At which biaxial strain in the (001) plane does the maximum zone-centre phonon frequency without LO shift of LaAs (rock salt) reach 144.7 cm⁻¹, within 1.0 cm⁻¹? PBE calculations in VASP 6.6.1 answer this. The set of possible settings consists of 0, +1.5, +3 and +4.5 % and nothing in between.

We start at 0 % and obtain 120.5 cm⁻¹. Since the first run sits at the end of the range and falls short, the next step goes the only way left. We try +1.5 % and obtain 129.8 cm⁻¹. Through the last two results, a straight line hits the target near +3.9 %. At +4.5 %, the nearest setting we can use, we get 144.1 cm⁻¹. That is close enough to the target 144.7 cm⁻¹, and the search ends. It takes three runs in total.